Our goal here: a minimum direct gap of 3.45 eV for BP (zinc blende), within 0.04 eV, by choosing the right biaxial strain in the (111) plane. All runs are done with PBE in Quantum ESPRESSO 7.5. The geometries come from an earlier relaxation with PBEsol. The settings we are able to run are -4.5, -3, -1.5 and 0 %, and no others.

Our starting point is −1.5 %, with a result of 3.19 eV. Since the value is too low and one run gives no direction, we try −3 % next, which gives 2.90 eV. Fitting a straight line to the last two points gives about −0.2 %. The closest setting we can use is 0 %, with a result of 3.43 eV. That falls within the tolerance, so the search is finished.